This search asks which of 12 crystals of three elements reaches a density of 4.59 g/cm³, with a tolerance of 0.30 g/cm³. The calculations use PBE in VASP and treat the candidates one by one. The table below gives the mean atomic mass of each candidate, a value we already know before the search begins.

| candidate | structure | mean atomic mass (u) |
|---|---|---|
| TaNbB2 | R-3m | 73.87 |
| TaRuN2 | P3m1 | 77.51 |
| Zn2AuPd | Heusler | 108.54 |
| Ba2SrO3 | P-3m1 | 68.38 |
| TaVO5 | P4/nmm | 44.56 |
| Ru3Te5Se | Cm | 113.35 |
| In2NiSn | Heusler | 101.76 |
| GaBO3 | R-3c | 25.71 |
| SrGaSi | Pmma | 61.81 |
| LiPF6 | R-3 | 18.99 |
| Pd4SiGe | P-6m2 | 87.73 |
| Mg3CO | Cmme | 20.18 |

Earlier results for crystals of three elements show that those with a higher mean atomic mass mostly have a higher density as well, and we can use this to guide our choice. We begin with Mg3CO, whose density comes out as 2.36 g/cm³. To bring the value up toward the target, we pick a crystal with a higher mean atomic mass, namely TaVO5 with 44.56 u. It yields 5.43 g/cm³. This is too high, so we next try a crystal with a lower mean atomic mass: GaBO3, whose mean atomic mass is 25.71 u. It gives 4.78 g/cm³. Since this result falls within the tolerance, we have found the crystal that matches 4.59 g/cm³, after three runs.